At which biaxial strain in the (0001) plane does the mean nearest-neighbour distance of MgZnO2 (P3m1) reach 1.965 Å, within 0.001 Å? This question is answered by calculations with rigid-ion Morse in LAMMPS. Each run must use one of the following settings: -1, 0, +1 and +2 %.

At 0 %, the calculation yields 1.970 Å.

Because the current value is too high and stretching a crystal usually moves its atoms apart, the setting is moved accordingly. The run at -1 % gives 1.965 Å. With this value the target of 1.965 Å is met within the tolerance, and the search is finished.